You want to know what strain along [001] under uniaxial stress brings the volume per atom of B4AsP3 (I-42m) to 11.923 Å³, give or take 0.010 Å³. I find out with PBEsol in VASP 6.6.1. Keep in mind that the setup allows -3, -2, -1 and 0 % and nothing else.

My first run is at 0 %. It gives 12.034 Å³. At this point the result is too high, and stretching a crystal usually gives it more volume. That points to -1 %, and the run there gives 11.961 Å³. The step helps but falls short, so -2 % is next. It gives 11.891 Å³. Although 11.923 Å³ falls between the results for the neighbouring settings -2 % and -1 %, neither of them comes within the tolerance, so the search ends without a match. Of the two, -2 % comes closest with 11.891 Å³, and interpolating linearly between them puts the target near -1.5 %.

Here are all of those runs in one table, in the order I made them.

| strain (%) | volume per atom (Å³) |
|---|---|
| 0 | 12.034 |
| -1 | 11.961 |
| -2 | 11.891 |